Matching a wanted formation energy within crystals that contain strontium

Among 12 crystals that contain strontium, the workflow searches for one with a formation energy of -2.928 eV/atom within 0.080 eV/atom. The formation energy is obtained from r2SCAN calculations in VASP, one candidate at a time.

Before the search begins, the mean nearest-neighbour distance of each candidate is taken from earlier calculations and listed in the table that follows.

| candidate | structure | mean nearest-neighbour distance (Å) |
|---|---|---|
| SrTiAl2O6 | I-42m | 1.9578 |
| Sr2LaTiO6 | Fm-3m | 2.1908 |
| Sr2TaFeO6 | P4/mmm | 2.1084 |
| BaSr2Sn3O9 | P4/mmm | 2.2072 |
| Sr3HfTi2O9 | P-3m1 | 2.1252 |
| Sr2LaNbO6 | P4/mmm | 2.2572 |
| Sr2TiCrO6 | Fm-3m | 2.0830 |
| Rb2Sr8Si3S5 | Fmm2 | 2.8613 |
| Ba2SrHf3O9 | P4/mmm | 2.2357 |
| RbSrCl3 | P4/mbm | 2.9693 |
| SrLaZr2O6 | I-42m | 2.2028 |
| Sr3PbO | Pm-3m | 2.8045 |

Earlier results for crystals that contain strontium show that those with a larger mean nearest-neighbour distance mostly have a higher formation energy. The next candidate is chosen with this in mind. The first candidate is SrLaZr2O6, with a calculated formation energy of -3.555 eV/atom. The result is below the target. The search therefore moves to a crystal with a larger mean nearest-neighbour distance, Sr2LaNbO6 (2.2572 Å), which gives -2.978 eV/atom. With this result inside the tolerance, the crystal is identified, and the workflow stops after two runs.